The aim is a volume per atom of 12.8 Å³ for Ti3MoN2 (Imm2), within 0.1 Å³, and the setting to vary is the share of Ti replaced by Hf. Each run is a PET-OMAD-S calculation in UPET 0.3.1. My calculations are limited to the following settings: 0, 33.3, 50, 83.3 and 100 %.

Starting at 83.3 %, I find 13.9 Å³. Too high, then. I do not yet know which way to move, so I try 100 %, which gives 14.3 Å³. The linear estimate from the last two runs is about 37 %. The nearest setting I can use is 33.3 %, and there I obtain 12.8 Å³. That meets the target: at 33.3 % the value is 12.8 Å³, and it took three runs.